For MgO (Pm-3n), the biaxial strain in the (001) plane is sought at which its band gap comes to 2.677 eV, within 0.007 eV, by means of LDA (VWN) calculations performed with FLEUR. The crystal structures used in these calculations had previously been relaxed with PBE. Calculations are available only at -3, -2, -1 and 0 %, so the answer can be given only in terms of these settings.

Starting at −3 %, the first run returns 2.622 eV. The opening run used a setting at the limit of the range, and its value turned out to be too low. This left only one side of the range open, so the search moved on to −2 %, where the value was 2.676 eV. This lies within the tolerance of the target, and the search therefore ends here.